Using SevenNet-0 in SevenNet, the longitudinal speed of sound is calculated for candidates from 11 crystals that contain zinc in turn until one lies within 0.20 km/s of 6.24 km/s. The mean atomic mass is already known for every candidate and is listed below.

```
candidate,structure,mean atomic mass (u)
MgZnSi2O6,R3,24
Zn2TeS,P3m1,73
Zn2GeSnAs4,I-4,78
Zn5Te4Se,R3m,92
Zn3HgO4,P3m1,58
Mg2Zn3O5,I-4m2,32
Ca2ZnO3,P-6m2,32
ZnSiO3,R3c,28
EuZn2AsP,P3m1,78
Mg3ZnCd2Se3S3,P31m,58
ZnCuO2,P4/mmm,40
```

The candidates are crystals that contain zinc. For such crystals that contain zinc, earlier results link a higher mean atomic mass with a lower longitudinal speed of sound in most cases. The choice relies on this link.

1. Zn5Te4Se is calculated first and gives 3.53 km/s.
2. The result is too low, so the next candidate has a lower mean atomic mass: Zn3HgO4, at 58 u. It gives 4.61 km/s.
3. Since the value is below the target, a crystal with a lower mean atomic mass is chosen next. This is Mg2Zn3O5 (32 u), which gives 6.36 km/s.

This crystal is the one that was looked for, and the search ends here.